The task is to find one of 10 films with (11-20) faces whose surface energy is 1.18 J/m², within 0.10 J/m². The surface energy is obtained from calculations with PET-MAD-S 1.6 in UPET, made for a single candidate at a time.

For each of the candidates, the mean nearest-neighbour distance has been determined in previous calculations. The values are as follows.

| candidate | crystal structure | film | mean nearest-neighbour distance (Å) |
|---|---|---|---|
| MgZnSeS(11-20) | P3m1 | 6.0 Å | 2.3553 |
| TiSiC2(11-20) | P3m1 | 8.1 Å | 1.8805 |
| WC(11-20) | WC type | 8.8 Å | 2.1248 |
| Zn3BeSeS3(11-20) | R3m | 9.4 Å | 2.2233 |
| MoC(11-20) | WC type | 10.2 Å | 2.1260 |
| ZrB2(11-20) | P6/mmm | 7.9 Å | 2.0102 |
| TiNbAlC(11-20) | P-3m1 | 7.7 Å | 2.2424 |
| Ga3SbAs2(11-20) | P3m1 | 6.3 Å | 2.4737 |
| TaN(11-20) | WC type | 4.4 Å | 2.1066 |
| Y2PdPtBi2(11-20) | R3m | 9.4 Å | 2.7991 |

Earlier results for films with (11-20) faces show that those with a larger mean nearest-neighbour distance mostly have a lower surface energy. This guides the choice among the candidates.

We begin with WC(11-20), for which the calculation gives 3.97 J/m². To bring the result down, a crystal with a larger mean nearest-neighbour distance is chosen, namely Y2PdPtBi2(11-20) at 2.7991 Å, and it yields 1.14 J/m². That agrees with 1.18 J/m² within the tolerance, so this crystal is the one we were looking for.